## The biaxial strain in the (001) plane at which PbTiO3 (P4mm) reaches the wanted maximum zone-centre phonon frequency without LO shift

Our aim was to tune the biaxial strain in the (001) plane until the maximum zone-centre phonon frequency without LO shift of PbTiO3 (P4mm) came within 5 cm⁻¹ of 655 cm⁻¹. All runs were done in VASP with PBEsol. The calculations could be done at -1.6, -0.8, 0, +0.8 and +1.6 % only.

At +0.8 %, the result is 631 cm⁻¹. Since this is too low and we do not yet know which way the value changes, we also ran 0 %, which gives 653 cm⁻¹. This is close enough to 655 cm⁻¹, and we are done after two runs.